Which of 10 crystals of space group Cm has a minimum direct gap of 3.04 eV, within 0.10 eV? To find out, we calculate the minimum direct gap for one candidate after another with PBE in VASP 6.6.1. From previous calculations we already know the formation energy of each candidate. These values are listed here.

```
candidate   formation energy (eV/atom)
Ga2B3P2N3                       −0.300
AlGaIn3N5                       −0.265
Sc4GaB2N7                       −1.049
Al3Ga4InN8                      −0.711
Al3GaB2As6                      −0.152
Mg3HgS4                         −1.092
KMg2ScF8                        −3.457
AlIn4AsP4                       −0.295
Al6SbAsP4                       −0.483
CuAu2TeS3I                      −0.005
```

Among crystals of space group Cm, a higher formation energy has mostly gone together with a smaller minimum direct gap in earlier results. We use this to choose the next candidate.

The first candidate is Sc4GaB2N7, and its minimum direct gap comes out as 1.09 eV. Below target. A candidate with a lower formation energy is taken: KMg2ScF8, formation energy = −3.457 eV/atom, giving 5.19 eV. Because the result is too high, we choose Mg3HgS4 next, whose formation energy of −1.092 eV/atom is higher. Its value is 1.68 eV. The search ends here without a match. Going by the results so far and the rule that guided the search, the crystal we are after should have a formation energy between −3.457 eV/atom and −1.092 eV/atom, but none of the candidates we have not yet tried falls in that range. The closest result came from Mg3HgS4, at 1.68 eV.